Share of Te replaced by S as a control on the entropy at 298 K of KLiTe (P4/nmm)

This section traces a search for the share of Te replaced by S at which the entropy at 298 K of KLiTe (P4/nmm) equals 34.75 J/(K·mol of atoms), within 0.50 J/(K·mol of atoms), based on PET-OMAD-S calculations performed in UPET. It should be kept in mind that the calculations were restricted to 0, 25, 50, 75 and 100 %.

The search opens with a run at 75 %, which gives 32.42 J/(K·mol of atoms). The value is too low, but with only one point the direction is unclear. A run at 50 % gives 35.00 J/(K·mol of atoms). The value falls within the tolerance, and the search stops here, having used two runs.